The task is to find the pressure at which PbZrO3 (R3c) has a band gap of 2.91 eV, to within 0.01 eV. The calculations use PBE in the unnamed plane-wave code. The choice of settings is limited to -2, -1, 0, 0.3, 0.7, 1.5, 3, 5, 7.5 and 10 GPa.

Starting at 0 GPa gives 3.06 eV. The result exceeds the target. A second run at 1.5 GPa is needed to see the trend, and it yields 3.03 eV. Fitting a straight line to the last two results puts the target near 7.50 GPa. The run at 7.5 GPa, the nearest setting, gives 2.94 eV. The last two runs define a line that meets the target near 9.50 GPa. Running at 10 GPa, the nearest setting, gives 2.91 eV. This falls within the tolerance. The search is complete after four runs.